Calculations with WC in GPAW 26.7.0 search 10 crystals that contain gallium for a minimum direct gap of 1.55 eV, within 0.09 eV, one candidate at a time. The crystal structures rest on a relaxation with PBEsol, carried out before the present calculations.

We already know the mean atomic mass of every candidate and list it below.

\begin{tabular}{lrr}
\hline
candidate & structure & mean atomic mass (u) \\
\hline
AlGaInP3 & Cm & 51 \\
Al2GaSb3 & P3m1 & 81 \\
Al2GaSb2As & Cm & 74 \\
AlGa2InO6 & R3 & 38 \\
LuAlGa2O6 & R3 & 44 \\
AlGaTe3 & Cm & 96 \\
GaInS3 & C2/m & 56 \\
GaIn2P3 & Imm2 & 65 \\
GaAlN2 & C2/m & 31 \\
Al2GaIn2P5 & Imm2 & 51 \\
\hline
\end{tabular}

Among crystals that contain gallium, a higher mean atomic mass mostly goes with a smaller minimum direct gap, as earlier results show. The search uses this to pick candidates. The search starts with GaInS3, whose minimum direct gap comes out at 0.25 eV. The value lies below the target, and GaAlN2, with a lower mean atomic mass of 31 u, comes next. The calculation yields 2.37 eV. The value lies above the target, and AlGaInP3, with a higher mean atomic mass of 51 u, comes next. The calculation yields 1.61 eV. This meets the target of 1.55 eV, so this crystal is the one sought.